Tuning the volume per atom of Al6AsP5 (Cm) by strain along [001] under uniaxial stress

The volume per atom of Al6AsP5 (Cm) should come to 21.134 Å³, within 0.020 Å³. The strain along [001] under uniaxial stress that achieves this is sought with PET-MAD-S 1.6 in UPET 0.3.1. Runs are possible only at -2, -1, 0, +1 and +2 %.

Starting at -1 % yields 20.795 Å³.

Because stretching a crystal usually gives it more volume, a value that is too low calls for a move toward +1 %. There the result is 21.013 Å³.

By a linear estimate, the target lies near +2.1 %. The next run uses the nearest setting, +2 %, and returns 21.125 Å³.

That is within the tolerance of the target, so the search ends.